## On the share of S replaced by Te required for a prescribed entropy at 298 K of Li2S (antifluorite)

Calculations with PBEsol in VASP 6.6.1 are used to find the share of S replaced by Te at which the entropy at 298 K of Li2S (antifluorite) is 23 J/(K·mol of atoms), within 1 J/(K·mol of atoms). Runs can be performed at 0, 25, 75 and 100 % and at no other settings.

The initial run is made at 100 % and yields 30 J/(K·mol of atoms). The search began at an extreme of the available settings. The value obtained there was too high, which leaves only settings on one side. Of these, 25 % is taken next and gives 23 J/(K·mol of atoms). The target, 23 J/(K·mol of atoms), is thus reached within the tolerance after two runs.